**Biaxial strain in the (0001) plane as a control on the volume per atom of ZrWN2 (P-6)**

The aim here is to find the biaxial strain in the (0001) plane at which ZrWN2 (P-6) attains a volume per atom of 11.06 Å³, to within 0.02 Å³. The volume per atom is computed with PBEsol in VASP. It should be kept in mind that the calculations were restricted to -3, -2, -1 and 0 %.

The first run, at 0 %, gives 11.55 Å³. The current value is too high, and the physics offers a clear guide here: stretching a crystal usually gives it more volume. Following this, the search turns to −1 %, where the value is 11.39 Å³.

Fitting a straight line to the last two results gives an estimate of about −3.1 %. The nearest available choice is −3 %, where the calculation returns 11.07 Å³. The value falls within the tolerance, and the search stops here, having used three runs.